**The electronic permittivity of crystals of space group I4/m and the search for a target value**

Which of 9 crystals of space group I4/m has an electronic permittivity of 5.292, within 0.070? We calculated the electronic permittivity with PBEsol in VASP, one candidate at a time.

The table below lists the minimum direct gap of each candidate from earlier calculations.

```
candidate,minimum direct gap (eV)
Cs5Br4Cl,4.364
Sr2NbBiO6,2.114
Sr2ScVO6,1.431
Ca2ZrTiO6,2.883
Ca2ScVO6,1.635
Sr2TiSnO6,3.057
Sr2ZrTiO6,2.696
Sr2CaMoO6,2.407
Ca2ZnMoO6,2.173
```

Among crystals of space group I4/m, a larger minimum direct gap mostly goes with a lower electronic permittivity, according to earlier results. This trend guided the search. We began with Sr2ScVO6, which gives 6.548. The result exceeds the target. Ca2ZnMoO6, with its larger minimum direct gap of 2.173 eV, gives 5.577. A straight line through the last two results points to a minimum direct gap near 2.391 eV. The nearest candidate left is Sr2CaMoO6 (2.407 eV), and it gives 4.813. The search ends here with no result. The minimum direct gap sought lies between 2.173 eV and 2.407 eV, as follows from the computed values and the search rule. None of the uncomputed candidates falls in this window. The closest result remains that of Ca2ZnMoO6, at 5.577, against a target of 5.292.